Calculations with rev-vdW-DF2 in VASP are used to find the strain along [100] under uniaxial stress at which W4Te7Se (Pm) has a density of 9.442 g/cm³, within 0.007 g/cm³. Only the settings 0, +0.8, +1.6 and +2.4 % are supported for runs.

Starting at 0 %, the run returns 9.491 g/cm³. It is known that stretching a crystal usually lowers its density. As the value so far is too high, +1.6 % is the appropriate next setting. It yields 9.398 g/cm³. A straight line through the last two runs reaches the target at about +0.84 %. The nearest available setting is +0.8 %, which gives 9.444 g/cm³. This value is close enough to the target, and the search stops here.